At which strain along [100] under uniaxial stress does the band gap of Si2GeSnO8 (Cmm2) reach 3.075 eV, within 0.010 eV? rSCAN calculations in VASP 6.6.1 answer this. Before the property calculations, each structure was relaxed with PBEsol. Runs can be done only at 0, +1.2, +2.4 and +3.6 %.

Starting point: 0 %, giving 3.157 eV.

Since the first run, at an extreme setting, came out too high, the search can only move in one direction. +1.2 % is next and yields 3.081 eV.

At +1.2 % the result, 3.081 eV, is close enough to 3.075 eV. The search took two runs.